## Search over pressure for a chosen mean nearest-neighbour distance of InN (zinc blende)

I want to know at which pressure the mean nearest-neighbour distance of InN (zinc blende) reaches 2.1159 Å, within 0.0030 Å. I answer this with PBEsol calculations in the unnamed code. The available runs cover 0, 5, 10 and 15 GPa and nothing in between.

Starting at 0 GPa, I obtain 2.1592 Å. With the value too high, I used what is known from physics: pressure usually brings the atoms closer together. That pointed me to 10 GPa, and the run gave 2.1139 Å. This lies close enough to the target of 2.1159 Å, and I stopped after two runs.